The task is to find the pressure at which SiGe2Sn (P3m1) has a mean nearest-neighbour distance of 2.431 Å, within 0.003 Å. Calculations with PBE in GPAW provide the answer. You can run the calculation only at 0, 1.5, 3 and 6 GPa.

You start at 0 GPa and obtain 2.499 Å. The current value is too high. From physics we know that pressure usually brings the atoms closer together, so 3 GPa is the sensible next choice. It yields 2.462 Å. A straight line through the two latest points meets the target at roughly 5.5 GPa. At 6 GPa, the nearest setting, the result is 2.431 Å. The value is within the tolerance, and the search ends after three runs.